Here we search for the biaxial strain in the (001) plane that gives WMo (CsCl type) a volume per atom of 16.02 Å³, within 0.02 Å³, using r2SCAN in VASP 6.6.1. Only the settings -0.75, 0, +0.75 and +1.5 % are available for runs.

The first run, at +0.75 %, gives 15.85 Å³. So far the result is too low. We know that stretching a crystal usually gives it more volume, so we move to +1.5 % and get 16.01 Å³. This is within the tolerance, so the search stops here.